### Finding the share of Si replaced by Ti that gives SiO2 (P6_3/mmc) a target band gap

At which share of Si replaced by Ti does the band gap of SiO2 (P6_3/mmc) come to 6.457 eV, within 0.200 eV? We answer this with vdW-DF-C09 calculations in SIESTA. The structures come from a prior relaxation with HSE06. Runs are available at 0, 25, 50, 75 and 100 % and at no other setting.

We start at 100 % and obtain 3.374 eV. Because the first run sits at an extreme setting and falls short of the target, every remaining candidate lies on one side of it. The next run uses 50 % and yields 4.144 eV.

The value moves toward the target without reaching it, so the next run goes further, to 25 %, and yields 4.325 eV. The step helps but not enough. A run further on, at 0 %, returns 6.379 eV. This falls inside the tolerance, and no further run is needed.